You wanted to know what strain along [11-20] under uniaxial stress brings the uniaxial stress of InSe (P6_3/mmc) to 0.315 GPa, give or take 0.060 GPa. I ran LDA calculations in CP2K to find out. The calculations can only be run at -1, -0.5, +0.5 and +1 %.

I started at -1 %, which gave -0.623 GPa.

Because more stretching needs more tensile stress, a value that is too low tells you which side of the range to search. I therefore went to +0.5 % and got 0.302 GPa.

That falls within the tolerance, so no further runs were needed.